A search among crystals that contain indium for a chosen band gap

I sought, among 12 crystals that contain indium, a crystal with a band gap of 3.90 eV within 0.09 eV. The band gap was computed with PBE0@PBE in GPAW, one candidate at a time. The atomic positions and cell shapes are those obtained by an earlier relaxation with r2SCAN.

The table below gives the mean atomic mass of every candidate, which was known before the search began.

\begin{tabular}{lrr}
\hline
candidate & structure & mean atomic mass (u) \\
\hline
AlIn2SbP2 & Imm2 & 73 \\
In2SiF6 & Fm-3m & 41 \\
GaInO3 & R32 & 47 \\
Al2GaInN4 & I-4 & 37 \\
RbIn2MoF6 & Fm-3m & 53 \\
In2BAsP2 & Imm2 & 63 \\
Al3Ga2InAs2P4 & Cm & 51 \\
Mg2In2CdSiO8 & Cm & 39 \\
InAlN2 & Pna2\_1 & 42 \\
GaInHgSe4 & I-4 & 100 \\
Al2InBP4 & P3m1 & 38 \\
InAlN2 & I-42d & 42 \\
\hline
\end{tabular}

In earlier results for crystals that contain indium, the mean atomic mass and the band gap have mostly moved in opposite directions, a higher mean atomic mass going with a smaller band gap. I follow this trend in picking the next candidate.

For Mg2In2CdSiO8, the first candidate, I obtain 3.74 eV. As the value is too low, I went on to Al2GaInN4, whose mean atomic mass of 37 u is lower. The calculation gives 3.93 eV. With 3.93 eV, Al2GaInN4 lies within the tolerance of the target, and the search ends after two runs.